I searched 14 crystals that contain phosphorus for a minimum direct gap of 2.99 eV, with a tolerance of 0.20 eV, calculating one candidate at a time with HSE06@PBE in GPAW. The crystal structures come from a prior PBEsol relaxation.

I started from the mean atomic mass, which is known for all candidates:

```
candidate      structure  mean atomic mass (u)
Al6AsP5             P3m1                 32.64
YAlAsP               R3m                 55.45
AlGa2InP4             Cm                 50.64
GaIn3As2P2          Amm2                 78.25
Al3Ga2AsP4            Cm                 41.92
LiPF6                R-3                 18.99
AlGa2In3P6          P31m                 58.06
Al2GaIn3As3P3         Cm                 65.49
Al3AsP2               Cc                 36.30
CsP4F13              I-4                 27.99
LiPN2              I-42d                 16.48
In5SbP4              I-4                 81.98
GaPO4             P3_121                 27.45
Al8As5P3              Pm                 42.71
```

Among crystals that contain phosphorus, a higher mean atomic mass has mostly gone with a smaller minimum direct gap in earlier results. I relied on that when picking candidates.

The first run, on GaIn3As2P2, gives 0.79 eV. The value is too low, so Al2GaIn3As3P3 is tried next for its lower mean atomic mass of 65.49 u. It gives 1.76 eV. Linearly, the last two results point to a mean atomic mass of about 49.31 u. The nearest remaining crystal is AlGa2InP4 with 50.64 u. It comes out at 2.05 eV. To bring the value up, Al8As5P3 is chosen for its lower mean atomic mass (42.71 u). Result: 2.03 eV. That result for Al8As5P3 goes against the trend, so the mean atomic mass alone doesn't decide it. I continued from this point. To bring the value up, Al6AsP5 is chosen for its lower mean atomic mass (32.64 u). Result: 3.03 eV. So this crystal is the answer, after five runs.